A search of films that contain germanium by ionisation energy

The question is which of 15 films that contain germanium has an ionisation energy of 8.243 eV, within 0.100 eV. I calculated the ionisation energy for one candidate at a time, with LDA in GPAW 26.7.0. I looked up the band gap for each candidate in earlier calculations. The table below lists them.

| candidate | crystal structure | film | band gap (eV) |
|---|---|---|---|
| Ti2Ni2SiGe(100) | Pmn2_1 | 3.6 Å | 0.15 |
| Ge3S2O4(101) | – | 7 Å, S at the surface | 1.04 |
| GeS2(0001) | P3_221 | 9.2 Å | 1.33 |
| Ge2SiN4(010) | P2_1/m | 4.5 Å | 0.55 |
| SiGe2Sn(11-20) | P3m1 | 8.2 Å, H-capped | 1.16 |
| BeGeAs2(11-20) | R3m | 3.8 Å | 0.86 |
| Si2GeC(11-20) | P3m1 | 3.4 Å | 0.61 |
| SiGe(110) | zinc blende | 7.8 Å, H-capped | 1.13 |
| GeSnS2(010) | Cm | 5.8 Å | 0.23 |
| Ga2GeTe(11-20) | R3m | 4.2 Å | 1.07 |
| HfGeO4(100) | Cmmm | 12.9 Å | 1.25 |
| GeO2(0001) | P3_221 | 5.6 Å | 2.12 |
| SiGe2(100) | Pmn2_1 | 7.8 Å, H-capped | 1.11 |
| Ge2Sb2Se5(010) | Cm | 5.6 Å | 0.85 |
| CsAgGeCl6(111) | – | 11 Å, Ag at the surface | 1.39 |

Earlier results tell us something about films that contain germanium. When the band gap is larger, the ionisation energy is mostly higher too. I relied on that. The search began with Ge3S2O4(101). That gives 6.404 eV. The value is too low. Next came CsAgGeCl6(111), with a larger band gap of 1.39 eV. That gives 7.395 eV. This falls short. GeO2(0001) has a larger band gap, 2.12 eV, so I tried it next. It gives 8.268 eV. That settles it, after three runs in total.